For C (diamond), we look for the biaxial strain in the plane normal to [001] giving a band gap of 4.25 eV, accepting results within 0.02 eV. The calculations use r2SCAN in the unnamed code. The permitted settings are fixed at -3, -2.5, -2, -1.5, -1, -0.5 and 0 %, and no other values can be requested.

At 0 %, the initial run yields 4.36 eV.
The first run used a setting at the end of the available range, and its result was too high. Only settings on one side therefore remain, and the next to try is −0.5 %, which gives 4.30 eV.
A linear estimate from the last two results puts the target at roughly −0.92 %, so the next run is at −1 %. It gives 4.24 eV.
This meets the target of 4.25 eV within the tolerance, which concludes the search.

All runs from this workflow are summarised in the following table, in order of execution.

```json
[
  {"strain (%)": 0, "band gap (eV)": 4.36},
  {"strain (%)": -0.5, "band gap (eV)": 4.30},
  {"strain (%)": -1, "band gap (eV)": 4.24}
]
```